Using SCAN in VASP, we look for the pressure at which HfN (rock salt) has a Fermi velocity of 11.411 ×10⁵ m/s, give or take 0.010 ×10⁵ m/s. Runs are limited to 0, 1.5, 3 and 6 GPa, and no other setting can be chosen.

A first run at 0 GPa yields 11.326 ×10⁵ m/s.

The first run used the setting at one end of the available range, and its result was too low. That leaves only the settings on one side, so the workflow moves on to 1.5 GPa, which gives 11.382 ×10⁵ m/s.

The result moved toward the target without reaching it, so the next run goes further, to 6 GPa, and gives 11.542 ×10⁵ m/s.

A straight line through the last two runs reaches the target at about 2.3 GPa. The nearest setting available is 3 GPa, which gives 11.436 ×10⁵ m/s.

The workflow stops here and reports that no setting reaches the target. The target of 11.411 ×10⁵ m/s lies between the results of the adjacent settings 1.5 GPa and 3 GPa, and neither is within the tolerance. Of the two, 3 GPa is closer, giving 11.436 ×10⁵ m/s. A linear estimate between them suggests about 2.3 GPa.